To find which of 12 crystals of three elements has a density of 3.18 g/cm³ within 0.20 g/cm³, calculations with rVV10 in the unnamed plane-wave code were carried out candidate by candidate. Known values of mean atomic mass for the candidates are given in the table.

| candidate | structure | mean atomic mass (u) |
|---|---|---|
| Si5GeC4 | P3m1 | 26.11 |
| Nb3SnS8 | P-3m1 | 54.49 |
| NbMoS4 | C2/m | 52.85 |
| Ti2Te2C | I4/mmm | 72.59 |
| AlBP2 | Amm2 | 24.93 |
| VNi3Te8 | C2/m | 103.99 |
| BiSBr | Pnma | 106.98 |
| MnH2O2 | C2/m | 17.79 |
| NbWTe4 | Cm | 131.19 |
| FeClO | Pmmn | 35.76 |
| SrPb3O4 | Pm | 96.65 |
| ZrMoSe4 | P2/m | 83.84 |

Among crystals of three elements, a higher mean atomic mass has been found in earlier results to go mostly with a higher density, and the choice of candidates was guided accordingly. First, SrPb3O4 was calculated, yielding a density of 8.59 g/cm³. Too high a result led to the choice of a crystal with a lower mean atomic mass, namely MnH2O2 (17.79 u), which yielded 3.28 g/cm³. The result matches the target of 3.18 g/cm³, and the search among the crystals was ended.